Which of 16 crystals of space group Pmn2_1 has a minimum direct gap of 5.031 eV, within 0.200 eV? To answer this, we calculated the minimum direct gap of the candidates one at a time, with HSE06 in VASP. The structures used here were relaxed beforehand with PBE. The mean atomic mass of every candidate is already known and is listed in the table below.

```
candidate  mean atomic mass (u)
Sc2ZrPbO6                 48.43
GeSnO4                    42.56
Li3VO4                    16.97
TaVS5                     56.03
Cu3AsS4                   49.23
MgZnTe2                   86.22
TaNbO5                    50.55
SiGe2                     57.78
SiGeO4                    27.45
InAlN2                    42.45
MgZnO2                    30.42
Sn2SeS                    87.11
ZnBi2O6                   64.37
FePCl                     40.76
Sc2HfPbO6                 57.16
TiSiO4                    23.32
```

Among crystals of space group Pmn2_1, a higher mean atomic mass has generally gone together with a smaller minimum direct gap in earlier results, so the search was steered accordingly.

A first calculation, for ZnBi2O6, yielded a minimum direct gap of 0.652 eV.

As that fell short of the target, Li3VO4 followed, a crystal with a lower mean atomic mass (16.97 u), and it gave 5.666 eV.

From a linear estimate based on the last two results we expected the target near a mean atomic mass of 22.97 u, so we took TiSiO4, the closest remaining candidate at 23.32 u, and obtained 3.174 eV.

Taken together, the results so far and the rule that guided the search place the wanted crystal at a mean atomic mass between 16.97 u and 23.32 u, yet none of the untried candidates falls in that range, so the search ends here without a match. The closest result was that of Li3VO4, at 5.666 eV.